A screen of crystals that contain aluminium for a chosen mean nearest-neighbour distance

We want to find which of 12 crystals that contain aluminium has a mean nearest-neighbour distance of 2.460 Å, within 0.020 Å. We calculate the mean nearest-neighbour distance for one candidate at a time with PBE in Quantum ESPRESSO. Each candidate comes with a known mean atomic mass, listed in the table below.

<table>
<tr><th>candidate</th><th>structure</th><th>mean atomic mass (u)</th></tr>
<tr><td>AlIn4B3Sb4As4</td><td>Imm2</td><td>82</td></tr>
<tr><td>LaAlO3</td><td>P6_3/mmc</td><td>43</td></tr>
<tr><td>Mg4Al6SO12</td><td>I-43m</td><td>21</td></tr>
<tr><td>Y4AlN5</td><td>C2/m</td><td>45</td></tr>
<tr><td>Zr2AlN</td><td>P6_3/mmc</td><td>56</td></tr>
<tr><td>Al4SbAsP2</td><td>R3m</td><td>46</td></tr>
<tr><td>Al3InSb4</td><td>Pmm2</td><td>85</td></tr>
<tr><td>Al3SbP2</td><td>Imm2</td><td>44</td></tr>
<tr><td>SrHfAl2O6</td><td>Imm2</td><td>42</td></tr>
<tr><td>YSc2AlN4</td><td>I4/mmm</td><td>33</td></tr>
<tr><td>MnAlNi</td><td>P6_3/mmc</td><td>47</td></tr>
<tr><td>Al5GaN6</td><td>R3</td><td>24</td></tr>
</table>

Among crystals that contain aluminium, a higher mean atomic mass mostly goes with a larger mean nearest-neighbour distance, according to earlier results. This guides which candidate I pick next. Our first calculation treats Al4SbAsP2 and gives a mean nearest-neighbour distance of 2.438 Å. The value falls short of the target. We therefore try MnAlNi, which has a higher mean atomic mass of 47 u, and obtain 2.448 Å. That is close enough to 2.460 Å, and the search ends with this crystal.